Tuning the band gap of Si (diamond) by means of the thickness of a hydrogen-capped film with (111) faces

At what thickness of a hydrogen-capped film with (111) faces does the band gap of Si (diamond) reach 1.61 eV, to within 0.02 eV? This is answered with a series of HSE06@PBE calculations in GPAW 26.7.0. Before these calculations, all structures had been relaxed with PBEsol. Runs are possible at 9.4, 12.6, 15.7 and 18.8 Å and at no other setting.

The search begins with a run at 9.4 Å. The result is 1.75 eV. The first run used a setting at the end of the available range, and its result was too high. Only settings on one side therefore remain, and the next to try is 15.7 Å, which gives 1.51 eV. With the target bracketed by 9.4 Å and 15.7 Å, the search continues at 12.6 Å. The result is 1.60 eV. With this value inside the tolerance, the workflow finishes.